Finding a crystal with a given effective electron mass among crystals that contain aluminium

Among 11 crystals that contain aluminium, which one has an effective electron mass of 0.31 mₑ, within 0.02 mₑ? To answer this, we calculate the effective electron mass with PBE in GPAW, one candidate after another. Before these calculations, all structures were relaxed with PBEsol. The table below gives the band gap of each candidate, taken from earlier calculations.

```json
[
  {"candidate": "Al3InSb2As2 (Pmm2)", "band gap (eV)": 0.450},
  {"candidate": "Zn2Al3InSe8 (C2)", "band gap (eV)": 1.815},
  {"candidate": "ScAlP2 (P-4m2)", "band gap (eV)": 1.004},
  {"candidate": "AlGa2As3 (Cc)", "band gap (eV)": 1.015},
  {"candidate": "Sc2AlGaO6 (R3)", "band gap (eV)": 4.844},
  {"candidate": "AlIn2AsP2 (Imm2)", "band gap (eV)": 1.074},
  {"candidate": "AlInO3 (R-3c)", "band gap (eV)": 2.190},
  {"candidate": "AlInAsP (Pmm2)", "band gap (eV)": 1.107},
  {"candidate": "CaAlSnBO6 (R3)", "band gap (eV)": 2.965},
  {"candidate": "Al2InN3 (I-4m2)", "band gap (eV)": 1.770},
  {"candidate": "AlBSbP (P3m1)", "band gap (eV)": 0.732}
]
```

The choice is guided by a trend. For crystals that contain aluminium, those with a larger band gap mostly show a larger effective electron mass.

The starting candidate is Al3InSb2As2. The value obtained is 0.08 mₑ.

The value is too low. A larger band gap is called for, so Zn2Al3InSe8 comes next (1.815 eV). The result is 0.17 mₑ.

This is too low. The next candidate should have a larger band gap. We take CaAlSnBO6, with a band gap of 2.965 eV. It gives 0.52 mₑ.

A linear estimate from the last two results points to a band gap near 2.275 eV. The closest candidate left is AlInO3, with 2.190 eV. Its value is 0.28 mₑ.

The search ends here without a match. The results so far, together with the rule that guided the search, place the wanted crystal at a band gap between 2.190 eV and 2.965 eV. None of the untried candidates lies in that range. The closest result was that of AlInO3, at 0.28 mₑ.